# Finding the strain along [100] under uniaxial stress that gives TaNbN2 (C2) a target mean nearest-neighbour distance

Find the strain along [100] under uniaxial stress for which the mean nearest-neighbour distance of TaNbN2 (C2) is 2.20 Å, to within 0.01 Å. The mean nearest-neighbour distance comes from PBE calculations in VASP. The available settings are -3.6, -2.4, -1.2 and 0 %. There are no runs at any other setting.

The first run is at -2.4 % and gives 2.18 Å.

The value so far is too low. Since stretching a crystal usually moves its atoms apart, the next setting to try is -1.2 %, on the side that this points to. It gives 2.20 Å. This lies within the tolerance of the target, and the search is done.